Setting the share of Pd replaced by Ru to get the target density of states near the Fermi level for Pd (fcc)

To see where the density of states near the Fermi level of Pd (fcc) comes to 1.51 states/eV per atom within 0.02 states/eV per atom, I varied the share of Pd replaced by Ru and calculated each case with PBE in FLEUR MaX-R8.1. Before these calculations I had relaxed the crystal structures with PBEsol. Runs are possible only at 25, 50, 75 and 100 %.

At 100 %, the first result was 1.07 states/eV per atom. The value from my first run was too low, and that run had used the last setting available in that direction. That left one side only, so I tried 50 % and got 1.39 states/eV per atom. A linear estimate from the two latest runs gives about 31 %. The nearest available setting is 25 %, and there the result was 1.50 states/eV per atom. This is close enough to 1.51 states/eV per atom, and the search ended with that run.